### A crystal with a given minimum direct gap among crystals of three elements

Among 14 crystals of three elements, one with a minimum direct gap of 0.533 eV (tolerance 0.100 eV) is sought. Each candidate is calculated in turn with LDA in SIESTA. Before these calculations, the structures were relaxed using r2SCAN.

Known mean atomic mass of each candidate:

| candidate | structure | mean atomic mass (u) |
|---|---|---|
| LiGe2N3 | Cmc2_1 | 32 |
| Si3Ge3N8 | P-6 | 30 |
| MgZnO2 | I4_1/amd | 30 |
| TiSiO4 | P-3m1 | 23 |
| MnSiN2 | Pna2_1 | 28 |
| GaAl3As4 | R3m | 56 |
| Mg2SbN3 | Cmc2_1 | 35 |
| TlAgSe | Pnma | 130 |
| HfTi3O8 | Cm | 38 |
| GaIn3P4 | P3m1 | 67 |
| NaPO3 | R-3c | 20 |
| Ga4SbP3 | P6_3mc | 62 |
| ZrSi3C4 | Amm2 | 28 |
| Zn2HgS3 | P3m1 | 71 |

Earlier results for crystals of three elements show that those with a higher mean atomic mass mostly have a smaller minimum direct gap. This guides the choice. The first run, for NaPO3, gives 3.683 eV. To come down, the search turns to a higher mean atomic mass: Zn2HgS3 (mean atomic mass 71 u) yields 0.390 eV. By a straight line through the last two results, the target lies at a mean atomic mass of about 69 u, so GaIn3P4 (67 u) is next: 0.327 eV. The result for GaIn3P4 moved away from the target, against the rule of thumb, so mean atomic mass is not all that counts. The search continues. The next candidate, Ga4SbP3, was chosen for its lower mean atomic mass of 62 u, because the previous value was too low. It gave 0.488 eV. The result meets 0.533 eV within the tolerance, and this crystal is the one looked for.